Calculations with PBEsol in VASP were used to locate the biaxial strain in the (0001) plane at which the mean nearest-neighbour distance of GaIn3P4 (R3m) came to 2.462 Å, within 0.001 Å. Only the settings -2.4, -1.6, -0.8 and 0 % were available for the calculations.

The starting point was 0 %, with a result of 2.470 Å.

The result was too high, so the next setting was taken on the side indicated by the relation that stretching a crystal usually moves its atoms apart. -0.8 % was then calculated, giving 2.462 Å. This met the target of 2.462 Å within the tolerance, completing the search after two runs.